# Effect of share of Hf replaced by Zr on the lattice parameter a of CaHfTe3 (Pnma)

At what share of Hf replaced by Zr does the lattice parameter a of CaHfTe3 (Pnma) come to 7.8069 Å, within 0.0020 Å? Calculations with PBEsol in VASP answer this. The computed data cover only the settings 0, 25, 50 and 75 %.

Initially, at 25 %, the value is 7.7928 Å.

The value is too low, and one run does not show which way to go, so 50 % is tried next: 7.8064 Å. This is within the tolerance of the target, and the search ends.